Search for a specified work function in films that contain germanium

Using PBE in Quantum ESPRESSO, we calculate the work function of 12 films that contain germanium one by one until a value of 4.66 eV, within 0.04 eV, is found. For each candidate, the mean nearest-neighbour distance from earlier calculations is given below.

```json
[
  {"candidate": "BeGeAsP(11-20)", "crystal structure": "R3m", "film": "5.7 Å", "mean nearest-neighbour distance (Å)": 2.231},
  {"candidate": "Pt3Ge2(100)", "crystal structure": "Cmcm", "film": "7.1 Å", "mean nearest-neighbour distance (Å)": 2.509},
  {"candidate": "CaAl2Ge2(10-11)", "crystal structure": "P-3m1", "film": "9.7 Å", "mean nearest-neighbour distance (Å)": 2.620},
  {"candidate": "LaRhGe3(100)", "crystal structure": "I4mm", "film": "6.7 Å", "mean nearest-neighbour distance (Å)": 2.599},
  {"candidate": "SrNi2Ge2(100)", "crystal structure": "I4/mmm", "film": "8.4 Å", "mean nearest-neighbour distance (Å)": 2.488},
  {"candidate": "CoAuGe2(100)", "crystal structure": "Pmn2_1", "film": "7.3 Å", "mean nearest-neighbour distance (Å)": 2.384},
  {"candidate": "Ru2SiGe(001)", "crystal structure": "P2_1", "film": "4.8 Å", "mean nearest-neighbour distance (Å)": 2.448},
  {"candidate": "VMoGe4(010)", "crystal structure": "P2_1/m", "film": "3.4 Å", "mean nearest-neighbour distance (Å)": 2.532},
  {"candidate": "W2MoSi5Ge(010)", "crystal structure": "Cm", "film": "6.9 Å", "mean nearest-neighbour distance (Å)": 2.551},
  {"candidate": "MoGe(10-10)", "crystal structure": "P6/mmm", "film": "15.6 Å", "mean nearest-neighbour distance (Å)": 2.629},
  {"candidate": "Ti2SiGe(100)", "crystal structure": "C2/m", "film": "6.6 Å", "mean nearest-neighbour distance (Å)": 2.634},
  {"candidate": "Al3Pd2Ge(111)", "crystal structure": "–", "film": "14 Å, Ge at the surface", "mean nearest-neighbour distance (Å)": 2.547}
]
```

The choice of candidates follows a trend from earlier results for films that contain germanium: a larger mean nearest-neighbour distance mostly comes with a smaller work function. We start with Pt3Ge2(100), which gives 4.82 eV. This is above the target, so a crystal with a larger mean nearest-neighbour distance is next: Al3Pd2Ge(111), with 2.547 Å. It gives 4.67 eV. This crystal is therefore the one sought, found after two runs.